Selection from crystals of two elements by transverse speed of sound

Which of 10 crystals of two elements has a transverse speed of sound of 5.406 km/s, within 0.090 km/s, is examined here with rigid-ion Morse in LAMMPS, the transverse speed of sound being calculated for one candidate at a time.

As a starting point, the volume per atom of each candidate, as determined in earlier calculations, is shown below.

| candidate | structure | volume per atom (Å³) |
|---|---|---|
| MgO | rock salt | 9.530 |
| SnO2 | Pbca | 12.433 |
| SrO | rock salt | 17.027 |
| CaO | rock salt | 13.608 |
| SiO2 | P6_222 | 13.846 |
| ZnO | zinc blende | 11.656 |
| TiO2 | Pa-3 | 9.926 |
| SnO2 | rutile | 11.967 |
| BaO | rock salt | 20.810 |
| GeO2 | Pbcn | 9.349 |

Earlier results indicate that, within crystals of two elements, the transverse speed of sound mostly falls as the volume per atom rises: those with a larger volume per atom have a lower transverse speed of sound. The search was directed on this basis. The search is begun with CaO, giving 4.389 km/s. To raise the result, a crystal with a smaller volume per atom is selected: MgO (9.530 Å³). Its calculation yields 5.363 km/s. This crystal meets the target within the tolerance and is thus the one being looked for.